This search asks at which biaxial strain in the (100) plane GeSnO4 (P2_1/c) reaches a density of 6.22 g/cm³, within 0.01 g/cm³. UPET with PET-OMat-S supplies the values. The available runs use -1.5, -0.75, 0, +0.75 and +1.5 %, and nothing lies in between.

Starting at 0 %, we find 6.35 g/cm³.

The current result is too high. Since stretching a crystal usually lowers its density, the next run moves to +0.75 %, which gives 6.28 g/cm³.

From a straight line through the last two points, the target lies at about +1.39 %. The nearest setting, +1.5 %, gives 6.22 g/cm³.

That is close enough to the target of 6.22 g/cm³, and the search ends here.